The question was which of 13 crystals that contain lutetium came to a mean nearest-neighbour distance of 2.4916 Å, within 0.0500 Å. Candidates were calculated one after the other with revPBE in SIESTA. Before the runs, the mean atomic mass of all candidates was available, as follows.

| candidate | structure | mean atomic mass (u) |
|---|---|---|
| LuNiPtSi2 | I4mm | 96.98 |
| Lu2TaAsO8 | Cm | 61.15 |
| LuMg3 | Cu3Au type | 61.97 |
| LuGaSn | Imma | 121.13 |
| LuTa2AlO8 | P2 | 57.65 |
| LuAlSn | Imma | 106.89 |
| LaLuTaAsO8 | Cm | 58.15 |
| LuAlO3 | P6_3/mmc | 49.99 |
| LuYTa2O8 | P2 | 62.81 |
| LuNi2 | cubic Laves | 97.45 |
| LuInSn | Imma | 136.17 |
| Lu2MgC2 | P-3m1 | 79.65 |
| LuGa3O6 | R3 | 48.01 |

Earlier results for crystals that contain lutetium showed that those with a higher mean atomic mass mostly had a larger mean nearest-neighbour distance. This guided the choice of candidates.

1. The first crystal calculated was LuInSn, with a result of 3.1718 Å.
2. The last result was above the target. Next was LuNi2, chosen for its lower mean atomic mass of 97.45 u, and it gave 2.6560 Å.
3. Linear estimate from the last two results: target at a mean atomic mass of about 85.11 u. Closest remaining candidate was Lu2MgC2 (79.65 u). Result: 2.4783 Å.

Its result lay within the tolerance, so this was the crystal looked for. The search ended after three runs.